Using PW91 in FLEUR, I searched for the biaxial strain in the (111) plane at which the calculated band gap of ZnO (rock salt) equals 0.79 eV to within 0.01 eV. Before these calculations, I had relaxed all structures with PBE. Calculations can be carried out only at the following settings: -2, -1, 0, +1 and +2 %.

The first run, at 0 %, gave 0.76 eV. With the result below the target and no direction yet known, I tried -2 % next, which gave 0.82 eV. The last two runs, joined by a straight line, point to about -1.0 %. At -1 %, the closest available setting, I obtained 0.79 eV. This is close enough to 0.79 eV to fall within the tolerance, so no further runs were needed.

For reference, I give every run in the following table, in the order in which it was performed.

| strain (%) | band gap (eV) |
|---|---|
| 0 | 0.76 |
| -2 | 0.82 |
| -1 | 0.79 |